Among 14 crystals that contain sodium, we look for one with a bulk modulus within 3.0 GPa of 19.6 GPa. Calculations with CHGNet 0.3.0 in the chgnet package are run for one candidate at a time.

The table below lists the mean nearest-neighbour distance of every candidate, taken from earlier calculations.

<table>
<tr><th>candidate</th><th>structure</th><th>mean nearest-neighbour distance (Å)</th></tr>
<tr><td>Na3As</td><td>P6_3/mmc</td><td>2.985</td></tr>
<tr><td>Na2MnFeF6</td><td>C2/m</td><td>2.156</td></tr>
<tr><td>Na2CoSnO4</td><td>C2/m</td><td>2.187</td></tr>
<tr><td>K2NaAlF6</td><td>Fm-3m</td><td>2.101</td></tr>
<tr><td>Na2NiF6</td><td>Fm-3m</td><td>1.993</td></tr>
<tr><td>Na2TaOsO6</td><td>R-3</td><td>2.057</td></tr>
<tr><td>NaLiMg2V2O8</td><td>Amm2</td><td>1.840</td></tr>
<tr><td>NaSbO3</td><td>R-3</td><td>2.079</td></tr>
<tr><td>Na3P</td><td>P6_3/mmc</td><td>2.883</td></tr>
<tr><td>K2NaInF6</td><td>Fm-3m</td><td>2.315</td></tr>
<tr><td>NaHf2FeO6</td><td>Amm2</td><td>2.016</td></tr>
<tr><td>Na2FeCoF6</td><td>C2/m</td><td>2.124</td></tr>
<tr><td>K2NaScF6</td><td>Fm-3m</td><td>2.257</td></tr>
<tr><td>K2NaRhF6</td><td>Fm-3m</td><td>2.234</td></tr>
</table>

Among crystals that contain sodium, a larger mean nearest-neighbour distance mostly goes with a lower bulk modulus, according to earlier results. We use this to choose the next candidate.

For the first candidate, Na2CoSnO4, the calculation gives 73.8 GPa. This is too high, so the next candidate should have a larger mean nearest-neighbour distance: Na3P, with 2.883 Å. It gives 28.6 GPa. Too high. A larger mean nearest-neighbour distance should help, so the next candidate is Na3As, with a mean nearest-neighbour distance of 2.985 Å. It gives 17.9 GPa. The search is therefore complete after three runs, and this crystal is the answer.